This search concerns MgCd2Te2Se (P3m1). We want its mean nearest-neighbour distance to come to 2.7530 Å, within 0.0007 Å, by choosing the strain along [1-100] under uniaxial stress. Each setting is calculated with PET-OMat-S in UPET. Only a fixed set of settings is available. These are -2.4, -1.6, -0.8 and 0 %.

At 0 %, the first run gives 2.7613 Å.

The last result was too high. The next step follows from the fact that stretching a crystal usually moves its atoms apart. We therefore try -1.6 %. The run gives 2.7528 Å.

The value lies within the tolerance. We stop after two runs.